What biaxial strain in the (001) plane brings the density of NiSi2 (I4/mcm) to 5.131 g/cm³, within 0.009 g/cm³? This was settled by calculations with PBEsol, using GPAW 26.7.0. Calculations are restricted to the settings 0, +0.8, +1.6 and +2.4 %, and no others can be run.

The search was started at 0 %, where 5.192 g/cm³ was obtained. So far the value is too high. The next setting, +1.6 %, was picked on the side indicated by the fact that stretching a crystal usually lowers its density, and it gave 5.075 g/cm³. From a straight line through the last two runs, the target is expected at about +0.83 %. The closest available setting is +0.8 %, and it gave 5.133 g/cm³. With this result the target of 5.131 g/cm³ is reached within the tolerance, and the search was ended after three runs.

A complete list of the runs is given below, in chronological order.

```
strain (%)  density (g/cm³)
0                     5.192
1.6                   5.075
0.8                   5.133
```